For Al6Ni (R-3m), we want the biaxial strain in the (0001) plane at which its volume per atom equals 15.058 Å³ within 0.030 Å³. Runs with SevenNet-l3i5 in SevenNet 0.13.0 settle this. Only the settings -3.6, -2.4, -1.2 and 0 % were available for the calculations.

Starting with 0 %, we get 15.219 Å³. The value so far is too high. Since stretching a crystal usually gives it more volume, the next setting should lie on the side that corrects this, so we try −2.4 %, which gives 14.888 Å³.

From the last two runs, a linear estimate gives about −1.2 %. We take the nearest available setting, −1.2 %, and obtain 15.068 Å³. With this result inside the tolerance, we can stop the search.